For SnO (Pmn2_1), the minimum direct gap should be 2.17 eV, within 0.02 eV. Which biaxial strain in the (001) plane gives this? rVV10 calculations in the unnamed code are used to find out. The choice of setting is limited to -2, -1, 0, +1 and +2 %.

The calculation at 0 % comes first. It gives 2.08 eV. The result is too low. To find which way to go, the next run is at +2 %. It gives 2.25 eV. From the last two runs, a straight line puts the target at about +1.1 %. The nearest setting is +1 %. There we get 2.17 eV. The value lies within the tolerance, so we stop.